The aim is to identify, among 10 crystals of space group P-42_1m, a crystal whose Young's modulus is 184.97 GPa to within 8.00 GPa. Candidates are calculated one after another with SevenNet-0 using SevenNet.

Each candidate's mean nearest-neighbour distance has already been calculated. The values are given in the table below.

| candidate | mean nearest-neighbour distance (Å) |
|---|---|
| TiSiO4 | 1.82 |
| TlBiF4 | 2.32 |
| HfGeO4 | 1.95 |
| MgBi2O6 | 2.11 |
| MgAs2O6 | 1.81 |
| VGeO4 | 1.92 |
| Y2Si3P4O3 | 2.01 |
| MgSb2O6 | 1.96 |
| Y2Si3As4O3 | 2.07 |
| TiRuO4 | 1.95 |

For crystals of space group P-42_1m, earlier results indicate that mean nearest-neighbour distance and Young's modulus mostly move in opposite directions. Candidates with a larger mean nearest-neighbour distance are therefore expected to have a lower Young's modulus.

VGeO4 is taken first. Its Young's modulus comes out as 211.69 GPa. As the result exceeds the target, the next candidate should have a larger mean nearest-neighbour distance. MgSb2O6, with 1.96 Å, yields 189.36 GPa. This crystal is the one that was sought, and the search ends here.